At which strain along [110] under uniaxial stress does the mean nearest-neighbour distance of Si (diamond) reach 2.3350 Å, within 0.0002 Å? We answered this with calculations using LDA in CP2K. The available runs are restricted to -2.4, -1.2, 0, +1.2 and +2.4 %, and intermediate settings were not computed.

The search began at 0 %, where the value is 2.3337 Å. So far the result is too low. Because stretching a crystal usually moves its atoms apart, the search continued with +1.2 % and obtained 2.3344 Å.

From a straight line through the two latest points, the target should lie at about +2.2 %. The closest setting, +2.4 %, gives 2.3349 Å. The result falls within the tolerance, so no further runs are needed. In total the search took three runs.